The question considered here is which pressure gives Al4CuRh (P4/mmm) a lattice parameter c of 5.419 Å, to within 0.003 Å. It is answered with r2SCAN calculations carried out in VASP 6.6.1. The set of settings at which calculations were possible is limited to 0, 2.5, 5 and 10 GPa.

A first run is made at 0 GPa, giving 5.447 Å. The value obtained so far is too high. Since pressure usually shortens the lattice parameters, the next run uses 2.5 GPa, which gives 5.432 Å. A straight line through the last two results reaches the target at about 4.7 GPa. The nearest available setting is 5 GPa, which gives 5.417 Å. This value meets the target of 5.419 Å within the tolerance, so no further runs are required.